### Which thickness of a hydrogen-capped film with (111) faces gives Ge (diamond) the wanted ionisation energy

This search sought the thickness of a hydrogen-capped film with (111) faces giving Ge (diamond) an ionisation energy of 4.681 eV, within 0.010 eV. All runs used PBE with GPAW. Runs were possible only at 6.7, 10, 13.3 and 16.6 Å.

The first run, at 16.6 Å, gave 4.428 eV. Run 1, at the end of the range, fell short of the target. The search therefore continued on the one remaining side with 13.3 Å, which gave 4.470 eV.

Since the last step had not gone far enough, the search continued to 6.7 Å, which gave 4.681 eV. That met the target of 4.681 eV within the tolerance, which closed the search.